At which pressure does the lattice parameter a of Al12CuIr3 (Pmm2) come to 4.3991 Å, within 0.0060 Å? The question was answered with PBE calculations carried out in VASP 6.6.1. Runs are available at 0, 2.5, 5 and 10 GPa and at no other settings, which means the setting in question can only be one of these.

The search begins at 0 GPa, where the result is 4.4712 Å.

It is known that pressure usually shortens the lattice parameters. With the current value too high, this pointed the search toward 5 GPa, and the run there gave 4.4021 Å.

The result is within the tolerance of the target, which concludes the search.